# A crystal with a wanted Debye temperature among crystals of 5 elements

Problem: which of 12 crystals of 5 elements has a Debye temperature of 348.1 K, within 20.0 K? The Debye temperature is calculated for one candidate at a time with SevenNet-0 in SevenNet 0.13.0. The mean atomic mass of each candidate is already known and listed below.

| candidate | structure | mean atomic mass (u) |
|---|---|---|
| Mg4SiGeSn2N8 | P1 | 34.21 |
| HfWSiGeO8 | Imm2 | 49.25 |
| Ag2HgGeSe2S2 | Fmm2 | 88.88 |
| BaSrZrTiO6 | Pmm2 | 46.00 |
| Cs2CdPbBrCl5 | Pmmm | 84.26 |
| Ti4V4Mn4FeCo3 | I4mm | 52.98 |
| Al5CoCuPt2Ir | Pm | 83.98 |
| CaLaTiAlO6 | F-43m | 34.98 |
| BaSrTiNbO6 | F-43m | 46.17 |
| Al3GaIn2P5N | P31m | 45.77 |
| MgCd4HgSeS5 | Cm | 76.15 |
| Cs3KP2O6F2 | Pmn2_1 | 45.27 |

For crystals of 5 elements, a higher mean atomic mass mostly goes with a lower Debye temperature, as earlier results show. We use this to choose.

To start, we take HfWSiGeO8, which gives 509.5 K.

To bring the value down, MgCd4HgSeS5 is calculated (mean atomic mass 76.15 u, higher): 192.3 K.

As the value falls short of the target, the next candidate should have a lower mean atomic mass. This is Ti4V4Mn4FeCo3, at 52.98 u, which gives 352.9 K.

Here we have found the crystal in question, and no further run is needed.